**Finding the share of Li replaced by Ag that gives LiF (rock salt) a chosen density**

Calculations with PBEsol in Quantum ESPRESSO 7.5 seek the share of Li replaced by Ag at which the density of LiF (rock salt) equals 5.0 g/cm³, within 0.2 g/cm³. Runs can be made at 0, 25, 50 and 100 % only.

The first run is made at 100 %. The result is 7.2 g/cm³. A result that is too high at an extreme setting leaves settings on one side only. The search therefore continued with 25 %. This run gave 3.7 g/cm³.

A linear estimate from the last two runs puts the target near 53 %. The closest setting is 50 %, which gives 4.9 g/cm³. The value is within the tolerance of the target, so the search stopped.